### Band gap of HfPtS4 (P2/m) as a function of strain along [001] under uniaxial stress

This search determines the strain along [001] under uniaxial stress that gives HfPtS4 (P2/m) a band gap of 0.300 eV within 0.009 eV. Each run is an LDA calculation in SIESTA. The available settings are limited to -4.5, -3, -1.5 and 0 %.

The search begins at -3 %, which gives 0.380 eV.

This is above the target, and one run does not show which direction lowers it, so a second run is made at 0 %. It gives 0.481 eV.

The last two runs define a straight line that meets the target at about -5.4 %. Running at the nearest available setting, -4.5 %, gives 0.305 eV.

The result lies close enough to the target of 0.300 eV, so no further run is needed.

The following table gives every run described above, in chronological order.

| strain (%) | band gap (eV) |
|---|---|
| -3 | 0.380 |
| 0 | 0.481 |
| -4.5 | 0.305 |